Biaxial strain in the (001) plane as a control of the mean nearest-neighbour distance in Ba2SrTi3O9 (P4mm)

For Ba2SrTi3O9 (P4mm), we seek the biaxial strain in the (001) plane giving a mean nearest-neighbour distance of 2.085 Å, with a tolerance of 0.002 Å, from PBE calculations carried out in VASP. Calculations are available only at -2.4, -1.6, -0.8 and 0 %.

The calculation at −2.4 %, the starting point, gives 2.051 Å. It is known that stretching a crystal usually moves its atoms apart. As the result was too low, the search moved to −0.8 % and obtained 2.074 Å.

A straight line through the last two runs reaches the target at about −0.03 %. The nearest available setting, 0 %, gives 2.085 Å. This result lies within the tolerance, which ends the search after three runs.